Searching crystals that contain phosphorus for a wanted mean nearest-neighbour distance

We are looking for a crystal among 14 crystals that contain phosphorus whose mean nearest-neighbour distance is 2.4589 Å to within 0.0400 Å. The mean nearest-neighbour distance is calculated for one candidate after another, using SevenNet-l3i5 in SevenNet 0.13.0.

To guide the search, we can use the mean atomic mass of each candidate, which is already known and given in the table.

| candidate | mean atomic mass (u) |
|---|---|
| Mn6Ga2Fe6AsP (I-42m) | 56.88 |
| Ga2InP3 (Cm) | 57.86 |
| AlGa2In2As4P (Cm) | 72.67 |
| Al2AsP (R-3m) | 39.96 |
| AlPO4 (P3_221) | 20.33 |
| Ca3P2O8 (R-3m) | 23.86 |
| Rh2P (antifluorite) | 78.93 |
| BaSrCdP2 (Cmc2_1) | 79.86 |
| CuGeP2 (I-42d) | 49.53 |
| InP (rock salt) | 72.90 |
| Ga5As2PN2 (Cm) | 55.74 |
| Al2In2AsP3 (Fmm2) | 56.43 |
| GaIn3As2P2 (R3m) | 78.25 |
| HfTiSbP (P3m1) | 94.77 |

Our choice was guided by earlier results for crystals that contain phosphorus, which show that those with a higher mean atomic mass mostly also have a larger mean nearest-neighbour distance.

First we calculate HfTiSbP, which gives 2.5958 Å. That lies above the target, so we move to BaSrCdP2, which has a lower mean atomic mass of 79.86 u. The calculation gives 2.8732 Å. The result for BaSrCdP2 does not fit the rule of thumb, since it lies further from the target than before. More than the mean atomic mass must play a part, so we keep searching. We need to bring the value down, so the next crystal should have a lower mean atomic mass. We pick Ga5As2PN2 (55.74 u) and get 2.1312 Å. If the result changes linearly with the mean atomic mass through the last two points, the target lies at about 66.39 u. We therefore take AlGa2In2As4P, whose mean atomic mass of 72.67 u is the closest left, and get 2.4850 Å. This crystal is therefore the one we set out to find, with 2.4589 Å as the target, and no further candidates needed checking.